Using rVV10 in the unnamed plane-wave code, we calculated the maximum zone-centre phonon frequency without LO shift for one candidate at a time in order to find which of 9 crystals of three elements reaches 1231.0 cm⁻¹ within 30.0 cm⁻¹.

Prior calculations have established the mean nearest-neighbour distance of all the candidates, and we summarise them as follows.

| candidate | structure | mean nearest-neighbour distance (Å) |
|---|---|---|
| CdHg3O4 | Pm | 2.094 |
| BSbN2 | Pmma | 1.624 |
| ZnSnS2 | P-6m2 | 2.455 |
| CdSn3O4 | P4mm | 2.250 |
| AgNO2 | Imm2 | 1.520 |
| TaTeS | P-6m2 | 2.677 |
| PtSnSe4 | P-3m1 | 2.679 |
| CdSnS2 | P-6m2 | 2.588 |
| CrPtS4 | P2/m | 2.400 |

Among crystals of three elements, earlier results show that a larger mean nearest-neighbour distance generally goes with a lower maximum zone-centre phonon frequency without LO shift. This trend guided the choice of candidates.

1. We began with ZnSnS2, for which the maximum zone-centre phonon frequency without LO shift was calculated to be 347.3 cm⁻¹.
2. To raise the value, a candidate with a smaller mean nearest-neighbour distance was selected. AgNO2, with 1.520 Å, gave 1233.4 cm⁻¹.

As the value lies within the tolerance, this is the crystal sought, found after two runs.